Selection from crystals that contain vanadium by effective hole mass

Target: an effective hole mass of 0.62 mₑ within 0.07 mₑ, among 12 crystals that contain vanadium. Each candidate was calculated individually with PBEsol using CP2K 2026.2. The minimum direct gap of each candidate, taken from earlier calculations, is listed below.

\begin{tabular}{lr}
\hline
candidate & minimum direct gap (eV) \\
\hline
Ba2VInO6 (Fm-3m) & 1.77 \\
TaVP2O10 (Amm2) & 1.96 \\
YV2AlO8 (I-4) & 2.06 \\
VAg3O4 (C2/c) & 1.01 \\
YV2InO8 (I-4) & 2.01 \\
YV2GaO8 (I-4) & 1.80 \\
NbVO5 (Pmn2\_1) & 1.96 \\
VFeBi (half-Heusler) & 0.87 \\
LuVO4 (I4\_1/amd) & 2.88 \\
TaNb2VO10 (Cm) & 1.01 \\
VCoSi (half-Heusler) & 1.05 \\
LuYV2O8 (I-4) & 2.61 \\
\hline
\end{tabular}

Among crystals that contain vanadium, a larger minimum direct gap has mostly gone with a larger effective hole mass in earlier results, and the selection was made accordingly.

Starting with YV2InO8, the effective hole mass comes out as 2.22 mₑ. Since the value exceeds the target, VCoSi was taken next because of its smaller minimum direct gap of 1.05 eV. The result is 0.66 mₑ. The result matches the target of 0.62 mₑ within the tolerance, so this is the crystal sought.